# Finding the biaxial strain in the (0001) plane at which La2Te2S (R-3m) reaches a target band gap

For La2Te2S (R-3m), I determine with rev-vdW-DF2 calculations in VASP the biaxial strain in the (0001) plane at which the band gap comes to 0.588 eV within 0.020 eV. The settings available to me were -3, -1.5, 0, +1.5 and +3 %, and I have no results in between.

I begin at +3 %, where I find 1.043 eV. My first result, obtained at one limit of the settings, exceeded the target. With only one direction left to explore, I ran +1.5 % next and obtained 0.975 eV. I continue in the same direction to 0 %, as the previous step was too short. It gives 0.902 eV. The change was in the right direction yet too small. I move further, to -1.5 %, and obtain 0.767 eV. Drawing a straight line through the two most recent results, I place the target at about -3.5 %. The calculation at -3 %, the closest setting available, yields 0.591 eV. This matches the target of 0.588 eV within the tolerance, so I stopped the search after five runs.